## ScInN2 (P4/mmm): finding the pressure that gives the wanted mean nearest-neighbour distance

For ScInN2 (P4/mmm), which pressure gives a mean nearest-neighbour distance of 2.2805 Å? A result within 0.0020 Å counts. We find out with PET-OMat-S in UPET. Pick from 0, 3, 6 and 12 GPa. Those are the only settings we can run.

The first run, at 12 GPa, gives 2.2596 Å. The last value was too low. Since pressure usually brings the atoms closer together, the right move is toward 6 GPa. The result there is 2.2800 Å. This is close enough to the target of 2.2805 Å, and we stop after two runs.